Crystals with the half-Heusler structure that contain bismuth: selection by formation energy

This entry seeks a crystal with a formation energy of −1.0241 eV/atom, within 0.0300 eV/atom, among 10 crystals with the half-Heusler structure that contain bismuth. Each candidate is calculated in turn with PET-OMat-S, using UPET.

The table below lists the mean nearest-neighbour distance for each candidate, taken from earlier calculations.

```
candidate  mean nearest-neighbour distance (Å)
MgNiBi                                  2.7107
VFeBi                                   2.5709
ZrCoBi                                  2.6973
GdPtBi                                  2.9393
LaPtBi                                  3.0179
LaNiBi                                  2.9161
HfCoBi                                  2.6833
TiCoBi                                  2.6120
LiCeBi                                  2.9790
CePtBi                                  2.9724
```

In earlier results for crystals with the half-Heusler structure that contain bismuth, those with a larger mean nearest-neighbour distance have mostly shown a lower formation energy. The search makes use of this. The search begins with MgNiBi, which gives −0.1820 eV/atom. The result exceeds the target. The next candidate is therefore LaPtBi, whose mean nearest-neighbour distance is larger at 3.0179 Å, and it yields −1.0239 eV/atom. That result is within the tolerance, and this crystal is therefore the one sought.